The question is which of 11 crystals that contain vanadium reaches a mean nearest-neighbour distance of 2.080 Å, to within 0.030 Å. Each candidate is calculated separately with WC, using SIESTA 5.4.2. We already know the mean atomic mass of each candidate. These values are listed here.

| candidate | mean atomic mass (u) |
|---|---|
| TaNbV2Si4 (Pmmm) | 61 |
| Sr3V2O8 (R-3m) | 38 |
| TiVGe2 (Pmm2) | 61 |
| VTeF2 (P4/mmm) | 54 |
| TaV2 (cubic Laves) | 94 |
| V2O5 (Cm) | 26 |
| NbVSe5 (Cm) | 77 |
| Rb2KVF6 (Fm-3m) | 37 |
| Ta2NbVO10 (Amm2) | 48 |
| VN (rock salt) | 32 |
| Mg3VN3 (Cmcm) | 24 |

Among crystals that contain vanadium, a higher mean atomic mass mostly goes with a larger mean nearest-neighbour distance, as earlier results show. We use this to choose among the candidates. The first calculation is for Sr3V2O8 and gives 1.888 Å. Too low. Following the rule of thumb, we pick Ta2NbVO10, with a higher mean atomic mass of 48 u. The result is 1.819 Å. For Ta2NbVO10, the value went the wrong way, contrary to the rule of thumb. This shows that the mean atomic mass is not the only factor. We continue. To raise the result, we choose a higher mean atomic mass. The candidate TaNbV2Si4 (61 u) gives 2.513 Å. Linear estimate from the last two results: mean atomic mass about 53 u. The nearest remaining candidate, VTeF2 at 54 u, gives 2.092 Å. No further crystals need to be checked, because this result is within the tolerance. This crystal is the one that was looked for.